The mean nearest-neighbour distance of crystals that contain indium and the search for a prescribed value

The following question is considered: which of 14 crystals that contain indium has a mean nearest-neighbour distance of 2.77 Å, within 0.03 Å? The mean nearest-neighbour distance is obtained with PBEsol in the unnamed code, one candidate after another. The candidates are listed below together with their mean atomic mass, which is already known.

| candidate | structure | mean atomic mass (u) |
|---|---|---|
| LuAl2InO6 | P4/mmm | 44 |
| In3Cu5O4 | Cm | 61 |
| InNi2SbO6 | R3 | 45 |
| In7Au4Pd | P-43m | 142 |
| Ga3In2N5 | R3m | 51 |
| Cr4InAuSe8 | F-43m | 82 |
| Al5InSbAs4P | Cm | 59 |
| Al2In3SbAs4 | Cm | 82 |
| InCu2Sn | P-6m2 | 90 |
| In2Au2SnSb | P-4m2 | 144 |
| In6SbAs3P2 | Pm | 91 |
| Ga2In2Sb3P | Cm | 96 |
| In2AuSb3 | Cc | 132 |
| Sr2NbInO6 | Fm-3m | 48 |

Among crystals that contain indium, earlier results indicate that the mean nearest-neighbour distance is mostly larger where the mean atomic mass is higher. The candidates are selected with this in mind.

The calculation is first performed for Al5InSbAs4P, yielding a mean nearest-neighbour distance of 2.45 Å. To raise the result, a crystal with a higher mean atomic mass is required, and Ga2In2Sb3P, with 96 u, is selected. It gives 2.55 Å. The value is too low. The next candidate is therefore In7Au4Pd, whose mean atomic mass is higher, at 142 u, and for which 2.79 Å is obtained. With this, the crystal that was sought has been found.